The aim was to find the pressure for which the Fermi velocity of CoSi2 (fluorite) equals 7.550 ×10⁵ m/s within 0.030 ×10⁵ m/s. All runs used vdW-DF-cx in SIESTA 5.4.2. Calculations are available only at the following settings: 0, 5, 10, 15 and 20 GPa.

The search started at 0 GPa with a result of 7.399 ×10⁵ m/s. The first run used the extreme setting and returned a value that was too low. This left settings on a single side of it, of which 10 GPa was tried next. The result was 7.679 ×10⁵ m/s.

A straight line through the last two runs reaches the target at about 5.4 GPa. The nearest available setting, 5 GPa, gives 7.548 ×10⁵ m/s. This lies within the tolerance of the target value, and the search therefore stops here.